Biaxial strain in its plane and the mean nearest-neighbour distance of YInTe2Cl2 (single layer)

This section determines the biaxial strain in its plane at which the mean nearest-neighbour distance of YInTe2Cl2 (single layer) reaches 2.6709 Å, within 0.0010 Å, using PET-OMAD-S calculations in UPET. Runs can be carried out at 0, +1.2, +2.4 and +4.8 %, and at no other setting.

The opening run is made at +1.2 % and gives 2.6489 Å. Physical reasoning fixes the next step. The present value is too low, and stretching a crystal usually moves its atoms apart, so the search continues with +4.8 %, giving 2.6702 Å. This is within the tolerance, and the search ends after two runs.